Target: a formation energy of -0.419 eV/atom, within 0.080 eV/atom. Candidates: 13 crystals that contain indium. Each is calculated in turn with PBEsol in VASP.

Below is the volume per atom for each candidate, as found in earlier calculations.

| candidate | structure | volume per atom (Å³) |
|---|---|---|
| InCo2 | C2/m | 13.62 |
| In2PN | P4/mmm | 16.69 |
| AlInCu2Sn2O8 | C2/m | 11.91 |
| NaInFe4O8 | F-43m | 11.38 |
| GaInBi2Se6 | P-6m2 | 28.09 |
| In3Au2Pd | Cmmm | 21.04 |
| Sc5InN6 | P2/m | 11.43 |
| In5AsP3N | Imm2 | 23.57 |
| CaInTlN2 | Cm | 16.12 |
| AlIn7O12 | P1 | 11.81 |
| ScInCd2O5 | P6_3/mmc | 14.33 |
| YGa2InO6 | P-3m1 | 11.93 |
| LuAl2InAs4 | P4/mmm | 20.58 |

Among crystals that contain indium, a larger volume per atom has mostly gone with a higher formation energy in earlier results. The choice follows this trend.

First: ScInCd2O5. Result: -1.835 eV/atom.

That is too low, so the next candidate has a larger volume per atom: In3Au2Pd, at 21.04 Å³. It gives -0.206 eV/atom.

Linear estimate: a volume per atom of about 20.16 Å³. Nearest remaining candidate: LuAl2InAs4, at 20.58 Å³. Result: -0.397 eV/atom.

This is the crystal that was looked for, so the search ends.